The question is this. At which pressure does the volume per atom of Li3Sb (Fm-3m) reach 15.8 Å³, within 0.1 Å³? We answer it with calculations using PET-OMAD-S in UPET. Only a fixed set of settings can be run: 0, 1.5, 3 and 4.5 GPa.

At 0 GPa, the starting point, the value comes out as 17.0 Å³.

Here the result is too high. Since pressure lowers the volume per atom, we can tell where to look rather than guess. The next run uses 3 GPa, and it yields 15.8 Å³.

That is close enough to 15.8 Å³, and we can stop here.